**Finding the share of P replaced by Sb that gives Al3In3As2P4 (Cm) a wanted density**

Question: at what share of P replaced by Sb is the density of Al3In3As2P4 (Cm) equal to 4.4 g/cm³, within 0.1 g/cm³? Method: MACE-MPA-0+D3(BJ) calculations with MACE 0.3.16. Only the settings 0, 25, 50, 75 and 100 % are available for runs.

The search begins at 100 %, which gives 5.0 g/cm³. The first result, taken at an end of the range, was too high. That leaves settings on one side only, so we go on with 50 %, which yields 4.7 g/cm³. The step helped but was too short. Continuing to 25 % gives 4.4 g/cm³. This meets the target within the tolerance, and the search ends.